Which of 11 crystals that contain indium has a maximum zone-centre phonon frequency without LO shift of 592 cm⁻¹, within 20 cm⁻¹? The maximum zone-centre phonon frequency without LO shift is calculated with LDA in SIESTA 5.4.2, one candidate at a time.

The following table lists the volume per atom for every candidate, taken from earlier calculations.

```
candidate,structure,volume per atom (Å³)
CaInAs,P6_3/mmc,23.8
InCuSe2,P3m1,23.6
GaInTeSe,P-6m2,28.9
InTe,P-6m2,34.0
In3Sn2,Fmmm,25.6
LiInSe2,P-4m2,24.9
InP,zinc blende,25.1
InSb,wurtzite,34.0
SrIn2As2,P6_3/mmc,27.3
InAsO4,Cmmm,11.1
In4Se3S,P3m1,27.6
```

Earlier results for crystals that contain indium show that those with a larger volume per atom mostly have a lower maximum zone-centre phonon frequency without LO shift. This guides the choice among the candidates.

The calculation for SrIn2As2 comes first and yields 218 cm⁻¹. The value is too low. With a smaller volume per atom of 23.6 Å³, InCuSe2 is next and gives 235 cm⁻¹. Since the value lies below the target, InAsO4 is chosen next for its smaller volume per atom of 11.1 Å³. It yields 762 cm⁻¹. No untried candidate has a volume per atom between 11.1 Å³ and 23.6 Å³, the range in which the results and the search rule place the wanted crystal. The search therefore stops without a find. Of the crystals computed, InAsO4 came closest, at 762 cm⁻¹.